The search concerned 11 crystals that contain cadmium. A density of 5.841 g/cm³, with a tolerance of 0.100 g/cm³, was to be found, and the candidates were calculated one at a time at the r2SCAN level with VASP 6.6.1. The following table lists the candidates together with their known mean atomic mass.

| candidate | mean atomic mass (u) |
|---|---|
| Cd5TeSe2S2 (I-4m2) | 91.2 |
| CsCdH3 (cubic perovskite) | 49.7 |
| CdPb3Te2Se2 (R-3m) | 143.4 |
| CdS (rock salt) | 72.2 |
| MgZn2CdS4 (Cm) | 49.5 |
| TiCd (CsCl type) | 80.1 |
| Cd3SeS2 (C2/m) | 80.1 |
| Mg4Cd3O7 (Imm2) | 39.0 |
| Cd2Si2Sb3As (C2) | 90.1 |
| CdTe (P3_121) | 120.0 |
| YCd2PC (P4mm) | 71.3 |

Earlier results for crystals that contain cadmium show that those with a higher mean atomic mass mostly have a higher density. This is used to guide the choice of candidates.

A first calculation for Cd3SeS2 gave 6.255 g/cm³. A result above the target was obtained, so YCd2PC was selected, having a lower mean atomic mass of 71.3 u. The calculation gave 5.854 g/cm³. The target of 5.841 g/cm³ is thus met within the tolerance, and the search is concluded after two runs.